At which pressure does the density of ZnAu (CsCl type) reach 15.434 g/cm³, within 0.080 g/cm³? We answer this with PET-MAD-S 1.6 calculations in UPET. We can only run the calculation at 0, 5, 10 and 15 GPa. No other settings are available.

We begin with 0 GPa and obtain 13.961 g/cm³. From physics we know that pressure raises the density. The current value is too low, so we move to 5 GPa. The result is 14.562 g/cm³. The linear estimate from the last two runs is about 12.3 GPa. The closest setting we can use is 10 GPa. There the result is 15.056 g/cm³. We draw a straight line through the last two results. It meets the target near 13.8 GPa. We run at 15 GPa, the closest setting, and get 15.489 g/cm³. The value matches 15.434 g/cm³ within the tolerance, and no further run is needed.